For YScAl2N4 (Pmm2) we are looking for the biaxial strain in the (001) plane that gives a mean nearest-neighbour distance of 2.0792 Å, with a tolerance of 0.0010 Å. The calculations use SevenNet-l3i5 in SevenNet 0.13.0. Keep in mind that runs are possible only at -3, -2, -1 and 0 %, and at no other setting.

Starting at 0 %, we get 2.1082 Å. Here the physics tells us where to go: stretching a crystal usually moves its atoms apart. Our value is too high, so we step to -1 % and get 2.0985 Å. The linear estimate from the last two runs is about -3.0 %. We take -3 %, the nearest setting we have, which gives 2.0793 Å. This result is close enough to the target of 2.0792 Å, which ends the search.